Target: a density of 11.47 g/cm³ for Hf2S (P6_3/mmc), within 0.02 g/cm³. Setting varied: biaxial strain in the (0001) plane. Method: PBEsol in VASP. Only the settings -2.4, -1.6, -0.8 and 0 % can be used here, so any value in between has to be judged from these runs.

At -1.6 %, the result is 11.70 g/cm³. At this point the result is too high. It is known that stretching a crystal usually lowers its density. Following that, the next run uses -0.8 %, and the value there is 11.58 g/cm³. A linear estimate from the last two runs puts the target near -0.07 %. We run at 0 %, the closest available setting, and get 11.46 g/cm³. That meets the target within the tolerance, which ends the search after three runs.

The following table gives each run in turn, in the same order as they were made.

| strain (%) | density (g/cm³) |
|---|---|
| -1.6 | 11.70 |
| -0.8 | 11.58 |
| 0 | 11.46 |